At what pressure does BiSCl (Pnma) have an effective hole mass of 0.653 mₑ, to within 0.010 mₑ? I find out with calculations in VASP, using LDA. The structures used here had been relaxed beforehand with r2SCAN+D3(BJ), not with the method of the calculations themselves. The available settings are limited to 0, 1.5, 3 and 6 GPa. No other settings can be run.

At 6 GPa the result is 0.516 mₑ.

I began at an extreme setting, and the value came out too low. That leaves the settings on a single side, and of these I take 3 GPa next. The result is 0.598 mₑ.

The linear estimate through the last two points is 1.0 GPa. Taking the nearest available setting, 1.5 GPa, I obtain 0.653 mₑ.

This is within the tolerance, so I stop here.